This entry searches for the biaxial strain in the (010) plane at which the density of states near the Fermi level of Zr2TiPdSi4 (Pm) is 0.475 states/eV per atom, allowing 0.004 states/eV per atom. PBEsol calculations in SIESTA supply the values. Before these calculations, all structures were relaxed with r2SCAN. For reference, the settings that can be run are -2.4, -1.2, 0, +1.2 and +2.4 %. Values in between cannot be computed directly.

At 0 % the result is 0.538 states/eV per atom. That is too high. With one run it is not yet clear which way to go, so a second run is made at -1.2 %. It gives 0.505 states/eV per atom. The straight line through the two latest points crosses the target at roughly -2.3 %. At -2.4 %, the nearest setting, the value is 0.475 states/eV per atom. The target of 0.475 states/eV per atom is now met within the tolerance, so the search ends after three runs.